# Search among crystals of space group Fm-3m that contain fluorine for a specified effective electron mass

The aim is to identify, among 12 crystals of space group Fm-3m that contain fluorine, one whose effective electron mass equals 1.786 mₑ within 0.080 mₑ. Each candidate is calculated separately in CP2K 2026.2 using PBEsol.

For each candidate, the band gap is available from earlier work and appears in the table below.

```
candidate	band gap (eV)
Cs2MnF6	2.722
Cs2SiF6	7.108
Rb2SiF6	7.122
K2MnF6	2.706
Rb2NaRhF6	1.848
Na2MnF6	2.593
NaTl2RhF6	1.622
Na3InF6	4.682
LuYF6	6.346
K3InF6	5.170
K2NaRhF6	1.888
K2SiF6	7.346
```

Earlier results for crystals of space group Fm-3m that contain fluorine show that those with a larger band gap mostly have a smaller effective electron mass. This trend guides the choice of the next candidate.

The initial calculation, for Cs2SiF6, returns 0.496 mₑ. With the value too low, Na3InF6 is chosen next for its smaller band gap of 4.682 eV. The calculation returns 0.571 mₑ. Too low. The search turns to Rb2NaRhF6, whose band gap of 1.848 eV is smaller, and finds 1.832 mₑ. This is close enough to the target of 1.786 mₑ, and the search concludes with this crystal after three runs.